# Searching among crystals that contain oxygen for a crystal with a set elastic constant C11

Among 15 crystals that contain oxygen, I look for one whose elastic constant C11 is 85.94 GPa within 10.00 GPa. Each candidate gets its own MACE-MPA-0+D3(BJ) calculation in MACE. The table gives the formation energy of each candidate, taken from earlier calculations.

```
candidate   structure  formation energy (eV/atom)
Mg6TeSeO12        R-3                      -2.281
Ba3SnO5        I4/mcm                      -2.534
ScAlBi2O6          R3                      -2.465
LuAl2GaO6          R3                      -3.082
Y2ScAlO6        P-6m2                      -3.601
ZnSn3O4          P4mm                      -1.382
Mg3ZnGe2O8      P-3m1                      -2.284
YGaIn2O6           R3                      -2.328
HfZn2GeO6          R3                      -2.249
Si3As2O9       P6_3/m                      -2.391
ScAlO3            R32                      -3.433
Na2TlAgO2        I4mm                      -0.942
TiPbTeO2       P4/mmm                      -1.307
ScGa3O6            R3                      -2.473
Li2TaNbO6         R-3                      -2.784
```

For crystals that contain oxygen, earlier results link a higher formation energy to a lower value of elastic constant C11 in most cases. I pick candidates with this in mind.

The search begins with LuAl2GaO6. Its elastic constant C11 is 359.31 GPa. The result is above the target. Next is Na2TlAgO2, with a higher formation energy of -0.942 eV/atom, which gives 78.92 GPa. With this crystal the search is complete after two runs.